The question is which share of Ta replaced by Nb brings the mean nearest-neighbour distance of Ta6Fe7 (R-3m) to 2.5343 Å, within 0.0010 Å. Calculations with PBEsol in the unnamed code answer it. The available settings are 0, 16.7, 50, 83.3 and 100 %. No others can be run.

Run one is at 16.7 %. It gives 2.5401 Å. The result lies above the target. With one point, the trend is unknown. The next run, at 83.3 %, gives 2.5313 Å. Fitting a straight line to the last two points puts the target at about 61 %. The run at 50 %, the nearest option, gives 2.5370 Å. The search ends without a match. The target of 2.5343 Å lies between the results for 50 % and 83.3 %. Both results fall outside the tolerance. 50 % comes closest, with 2.5370 Å. Linear interpolation puts the target at about 66 %.